**Finding the share of Ti replaced by Zr that gives TiSiGe (F222) a chosen lattice parameter a**

At which share of Ti replaced by Zr does the lattice parameter a of TiSiGe (F222) reach 4.87 Å, within 0.01 Å? We answer this with PBEsol calculations in the unnamed code. We can run the calculation only at 0, 25, 50, 75 and 100 %.

We start the search at 75 %, which gives 5.07 Å. We are above the target but cannot yet tell which way to move, so we calculate at 25 % as well. This gives 4.95 Å. The previous step moves toward the target but stops short of it. A run further on, at 0 %, returns 4.87 Å. With this value inside the tolerance, the search stops. It takes three runs in all.